In search of the right biaxial strain in the (0001) plane: the band gap of B2PN (R3m)

The aim here is to find the biaxial strain in the (0001) plane at which B2PN (R3m) attains a band gap of 0.913 eV, to within 0.040 eV. The answer comes from calculations with HSE03, run in VASP. The crystal structures used here had previously been relaxed with LDA. Within this study, a crystal can be computed at -2, -1, 0, +1 and +2 % only.

At -2 %, the starting point, the calculation returns 0.246 eV. The search began at the very edge of the available settings, and that first result fell short. The next step was therefore -1 %, and it produced 0.502 eV. A straight line through the previous two results meets the target at approximately +0.6 %. Running at the nearest available setting, +1 %, gives 0.913 eV. The result falls within the tolerance, which concludes the search.

All runs mentioned in the preceding account appear in the table below, listed in the order in which they were performed.

<table>
<tr><th>strain (%)</th><th>band gap (eV)</th></tr>
<tr><td>-2</td><td>0.246</td></tr>
<tr><td>-1</td><td>0.502</td></tr>
<tr><td>1</td><td>0.913</td></tr>
</table>